The question addressed here is at which biaxial strain in the (001) plane the maximum zone-centre phonon frequency without LO shift of Li2GaRh (F-43m) comes to 435.98 cm⁻¹ within 0.80 cm⁻¹. Calculations with rev-vdW-DF2 in CP2K provide the answer. Calculations are available only at the settings -2.4, -1.2, 0, +1.2 and +2.4 %.

The opening run is made at -1.2 % and gives 441.00 cm⁻¹. The result lies above the target. Since one run alone does not indicate the direction, a second run follows at +1.2 %, giving 432.06 cm⁻¹.

Following a straight line through the two latest results leads to about +0.1 %. The nearest setting, 0 %, produces 436.44 cm⁻¹. This satisfies the tolerance, which concludes the search.